**Which of the crystals of the CsCl type has the wanted Fermi velocity?**

Our goal is a Fermi velocity of 5.8 ×10⁵ m/s, within 0.3 ×10⁵ m/s, among 10 crystals of the CsCl type. We compute the Fermi velocity of one candidate after another with PBE+D3 in CP2K 2026.2.

The table lists the mean nearest-neighbour distance of every candidate, taken from earlier calculations.

| candidate | mean nearest-neighbour distance (Å) |
|---|---|
| CaCd | 3.2933 |
| CaHg | 3.2438 |
| LaHg | 3.3534 |
| SrHg | 3.4350 |
| SrCd | 3.5065 |
| LaAg | 3.3015 |
| SrMg | 3.6223 |
| BaHg | 3.5899 |
| InAg | 3.0091 |
| MgAg | 2.8975 |

The choice follows a trend seen in earlier results for crystals of the CsCl type. Those with a larger mean nearest-neighbour distance mostly have a lower Fermi velocity. Our first choice, SrHg, yields 6.3 ×10⁵ m/s. That is too high, so we turn to a crystal with a larger mean nearest-neighbour distance: SrCd, with 3.5065 Å. It gives 5.8 ×10⁵ m/s. The result lies within the tolerance of the target, which makes this the crystal we seek.